Thickness of a film with (110) faces needed for a chosen density of states near the Fermi level in ZnPt (P4/mmm)

The aim here is to find the thickness of a film with (110) faces at which ZnPt (P4/mmm) has a density of states near the Fermi level of 0.333 states/eV per atom, give or take 0.005 states/eV per atom. Each run uses revPBE in GPAW. Before these calculations, the crystal structures were relaxed with PBE. The available settings are limited to 6.1, 10.2, 14.2 and 18.3 Å.

At 18.3 Å, the first result is 0.265 states/eV per atom. Run one used an extreme setting, and its value was too low. That leaves settings on one side only, and 14.2 Å comes next, giving 0.287 states/eV per atom. That moved in the right direction, though not far enough. Going on to 10.2 Å gives 0.335 states/eV per atom. Close enough to 0.333 states/eV per atom, so no further runs are needed.

All of the runs above appear in the following table, in order of execution.

| thickness (Å) | DOS within 0.2 eV of the Fermi level (states/eV per atom) |
|---|---|
| 18.3 | 0.265 |
| 14.2 | 0.287 |
| 10.2 | 0.335 |